Selecting from crystals of space group P3m1 by maximum zone-centre phonon frequency without LO shift

Among 10 crystals of space group P3m1, we look for one whose maximum zone-centre phonon frequency without LO shift is 294.44 cm⁻¹, allowing 20.00 cm⁻¹. Each candidate's maximum zone-centre phonon frequency without LO shift is calculated in turn using SevenNet-0 in SevenNet.

The following table gives the volume per atom of every candidate, as found in earlier calculations.

```
candidate,volume per atom (Å³)
Al3P2N,17.03
InAgAuPd,21.27
Pb2SeS,28.99
Co3NiSiGe,11.12
Hg2AsI,30.61
Zn3SeS2,21.33
HfWN,13.66
Mg2Zn2SeS3,22.54
CoCuSbP,15.73
Be7HgTe2S6,17.74
```

Within crystals of space group P3m1, those with a larger volume per atom have in earlier results mostly shown a lower maximum zone-centre phonon frequency without LO shift, so the volume per atom serves as a guide when choosing among the candidates. Hg2AsI is calculated first, and its maximum zone-centre phonon frequency without LO shift is 97.21 cm⁻¹. The result is too low, so we pick Zn3SeS2, which has a smaller volume per atom of 21.33 Å³. Its calculation gives 289.65 cm⁻¹. The search is thus finished after two runs, since this crystal is the one we set out to find.